## GaIn5Se6 (single layer): finding the biaxial strain in its plane that gives the wanted mean nearest-neighbour distance

Here we look for a biaxial strain in its plane that brings the mean nearest-neighbour distance of GaIn5Se6 (single layer) to 2.623 Å. The tolerance is 0.002 Å. The runs use PET-OMAD-S in UPET. Pick from 0, +1.2, +2.4 and +4.8 %. Those are the only settings we can run.

The first try is at 0 %, and it gives 2.578 Å. With the value too low, we look to what we know: stretching a crystal usually moves its atoms apart. This points to +1.2 %, which gives 2.589 Å. Draw a straight line through the last two results. It hits the target near +4.9 %. We run at +4.8 %, the closest setting we have, and get 2.624 Å. That falls within the tolerance. We are done after three runs.

The table below lists all of these runs, in the order they were made.

```
strain (%)  mean nearest-neighbour distance (Å)
0                                         2.578
1.2                                       2.589
4.8                                       2.624
```